Goal: find the strain along [001] under uniaxial stress that gives SiO2 (Pna2_1) a volume per atom of 15.535 Å³, to within 0.020 Å³. Each run is a PBEsol calculation in VASP 6.6.1. We can only run the calculations at 0, +1.2, +2.4 and +3.6 %.

We start at 0 %. The result is 15.217 Å³. So far the result is too low. We know that stretching a crystal usually gives it more volume. This points to +1.2 %, which gives 15.385 Å³.

From the last two runs, a straight line hits the target at roughly +2.3 %. At +2.4 %, the closest setting, the result is 15.534 Å³. That is close enough to 15.535 Å³. The search stops after three runs.